# Reaching a wanted in-plane stress in Al6GaN7 (R3m) by adjusting the biaxial strain in the (0001) plane

Our aim is to find the biaxial strain in the (0001) plane at which Al6GaN7 (R3m) has an in-plane stress of −5.0 GPa, within 0.5 GPa. To this end we carry out a series of SevenNet-l3i5+D3(BJ) calculations in SevenNet 0.13.0. The calculations, however, can be carried out only at -1, -0.5, +0.5 and +1 %, so any answer has to come from among these settings.

Our first run is made at −0.5 % and returns −2.5 GPa.

So far the result is too high. Physics tells us that more stretching needs more tensile stress, and following that hint we move to −1 %, where the value comes out at −5.1 GPa. Since this is within the tolerance of the target, the search ends at this point.